This section locates, by SevenNet-l3i5 calculations in SevenNet, the share of Ti replaced by Zr for which the lattice parameter a of TiSeS (single layer) equals 3.6738 Å within 0.0100 Å. Calculations are available only at 0, 25, 50, 75 and 100 %.

At 25 %, the first calculation yields 3.5492 Å. This is below the target, and a single run does not show which way to move, so a second run is made at 0 %. It gives 3.4823 Å.

A straight line through the last two runs reaches the target at about 72 %. The nearest available setting, 75 %, gives 3.6795 Å. With this, the search for 3.6738 Å is complete after three runs.

All runs are collected in the table below, in the order of execution.

| share replaced (%) | a (Å) |
|---|---|
| 25 | 3.5492 |
| 0 | 3.4823 |
| 75 | 3.6795 |